This section seeks the biaxial strain in the (0001) plane at which TiAs (NiAs type) attains a density of 5.73 g/cm³, to within 0.01 g/cm³, using r2SCAN as implemented in VASP 6.6.1. Calculations are available only at -0.8, 0, +0.8 and +1.6 %, so the answer can be given only in terms of these settings.

Starting at +1.6 %, the first run returns 5.68 g/cm³. The value obtained so far is too low, and since stretching a crystal usually lowers its density, the next run was placed at +0.8 %, which gave 5.73 g/cm³. This lies within the tolerance of the target, and the search therefore ends here.